## Searching crystals of space group Pm-3m for a wanted elastic constant C11

Among 15 crystals of space group Pm-3m, which one has an elastic constant C11 close to 551.98 GPa? We accept anything within 20.00 GPa. Each run is an r2SCAN calculation in VASP. We start from what earlier calculations give us. That is the volume per atom of every candidate, listed below.

| candidate | volume per atom (Å³) |
|---|---|
| Y3TlP4 | 23.2 |
| Zr4CN3 | 12.3 |
| Sr3PbO | 27.8 |
| Sc3InN4 | 11.8 |
| Ca3SiN | 22.0 |
| Sr3SnO | 27.4 |
| NbV3C4 | 9.6 |
| CdSn3S4 | 23.3 |
| Ti4C3N | 10.0 |
| Sc3PbC | 18.9 |
| Ca3AsBr3 | 29.8 |
| Ca3GeN | 22.1 |
| Sb | 29.4 |
| Ba3GeO | 31.0 |
| Sc3AlO | 16.8 |

For crystals of space group Pm-3m, a larger volume per atom mostly goes with a lower elastic constant C11. That is what earlier results show. So it guides which candidate we pick. First up is CdSn3S4, which gives 143.61 GPa. The result is too low, so the next volume per atom should be smaller. NbV3C4 has 9.6 Å³. It gives 662.52 GPa. Draw a straight line through the last two results. It puts the target at a volume per atom of about 12.5 Å³. Of the crystals left, Zr4CN3 comes nearest, at 12.3 Å³. It gives 536.38 GPa. This is close enough to 551.98 GPa. So this crystal is the one we wanted.